**Picking a crystal by its formation energy from crystals that contain tin**

We look for a formation energy of −0.41 eV/atom, within 0.05 eV/atom, among 9 crystals that contain tin, calculating one candidate at a time with r2SCAN+rVV10 in the unnamed plane-wave code. We start from the mean nearest-neighbour distance values of the candidates, which come from earlier calculations:

```
candidate,mean nearest-neighbour distance (Å)
CdSn3O4 (Amm2),2.1632
SnPb3Te4 (Pm-3m),3.2262
SnSe2 (I4/mcm),2.6269
SnSe2 (CdI2 type),2.7134
SnSe2 (Pa-3),2.5899
ZnSn4PbN2 (P-6m2),2.5971
SnSe2 (P6_3/mmc),2.7948
MgSn3O4 (Amm2),2.0894
Zn3Sn5O8 (P4mm),2.0603
```

Earlier results show a rule for crystals that contain tin: if the mean nearest-neighbour distance is larger, the formation energy is mostly higher too. The choice follows this rule.

First comes MgSn3O4: −1.69 eV/atom.

The result is below the target, so we move to a larger mean nearest-neighbour distance. The crystal SnSe2 (P6_3/mmc), at 2.7948 Å, gives −0.18 eV/atom.

The last two results give a linear estimate of about 2.6874 Å for the mean nearest-neighbour distance. Of the remaining crystals, SnSe2 (CdI2 type), at 2.7134 Å, is nearest, and it gives −0.44 eV/atom.

So this is the crystal we wanted, found after three runs.